**Choosing the pressure that gives MoSeO2 (P4/mmm) a wanted density**

The task is to find the pressure that gives MoSeO2 (P4/mmm) a density of 5.048 g/cm³. The result may differ from the target by 0.020 g/cm³. Each run uses PET-OMat-S in UPET. The only settings that can be computed are 0, 5, 10 and 15 GPa.

We begin with a run at 0 GPa. This gives 4.696 g/cm³. At this point the value is too low. The relevant fact is that pressure raises the density. This points to 10 GPa as the next setting. The run gives 5.039 g/cm³. That meets the target of 5.048 g/cm³. No further runs are needed.